Setting the volume per atom of BiVO4 (I4_1/amd) through the strain along [001] under uniaxial stress

At what strain along [001] under uniaxial stress does the volume per atom of BiVO4 (I4_1/amd) reach 14.04 Å³, to within 0.01 Å³? This is answered with a series of PET-OMAD-S+D3(BJ) calculations in UPET 0.3.1. Only the settings 0, +0.75, +1.5 and +2.25 % are available for runs in this workflow.

The first run, at 0 %, gives 13.96 Å³. At this point the result is too low. It is known that stretching a crystal usually gives it more volume, so the search moves to +0.75 %, obtaining 14.00 Å³. A straight line through the last two runs reaches the target at about +1.50 %. The nearest available setting is +1.5 %, which gives 14.04 Å³. That is within the tolerance of the target value, and no further runs are needed.

The table below lists every run described above, in the order in which it was carried out.

```
strain (%)  volume per atom (Å³)
0                          13.96
0.75                       14.00
1.5                        14.04
```